### Adjusting the pressure to set the density of KLaZr2O6 (I-42m)

Calculations at the PBE level in CP2K 2026.2 were used to locate the pressure at which KLaZr2O6 (I-42m) attains a density of 5.46 g/cm³, to within 0.01 g/cm³. Runs can be carried out only at 0, 1.5, 3 and 4.5 GPa, with no intermediate settings.

At 0 GPa, the initial run returns 5.36 g/cm³. With the current value too low, the choice of the next setting follows from the fact that pressure raises the density. Accordingly, 3 GPa is calculated next and yields 5.46 g/cm³. The result lies close enough to 5.46 g/cm³ to fall within the tolerance, and no further runs are needed.